**Young's modulus of AlIn4As3P2 (Cm) tuned by share of In replaced by Ga**

Calculations with PET-OMAD-S in UPET 0.3.1 were used to find the share of In replaced by Ga that brought the Young's modulus of AlIn4As3P2 (Cm) to 83.6 GPa, within 1.0 GPa. Runs were possible only at 0, 25, 50, 75 and 100 %.

First run at 0 %: 73.8 GPa.

The result of the first run, made at an end of the range of settings, was too low. That left only the settings on one side. 50 % was tried next and gave 83.5 GPa.

This result was close enough to the target of 83.6 GPa, within the tolerance, and the search was finished.